### Crystals that contain fluorine: search for a given density

The question was which of 14 crystals that contain fluorine has a density of 7.873 g/cm³, within 0.200 g/cm³. We calculated the density for one candidate at a time with PBE in SIESTA 5.4.2. For each candidate, the mean atomic mass was known beforehand:

```
candidate          mean atomic mass (u)
LiAgSb2F12 (R-3m)                 36.64
Y3SiGeF (P-4m2)                   64.41
NaLiP2F12 (R-3m)                  19.99
ZrNbF6 (Fm-3m)                    37.26
SbF3 (Fm-3m)                      44.69
HfGaN2F (P-6m2)                   59.05
BiF3 (Fm-3m)                      66.49
Cr2F5 (C2/c)                      28.43
LuScF6 (P2/m)                     41.74
CaF2 (Pnnm)                       26.02
TaNbO4F2 (Pmmm)                   46.98
LiAsF6 (R-3)                      24.48
K2AuWF6 (Fm-3m)                   57.30
Ca4BrClF6 (Pm)                    32.47
```

For crystals that contain fluorine, earlier results indicated that the density is mostly higher where the mean atomic mass is higher. The choice was guided by this. A first calculation for LiAsF6 gave 3.291 g/cm³. Too low. The next candidate, HfGaN2F, had a higher mean atomic mass of 59.05 u and came out at 7.788 g/cm³. HfGaN2F gave 7.788 g/cm³, which met the target. That was two runs in total.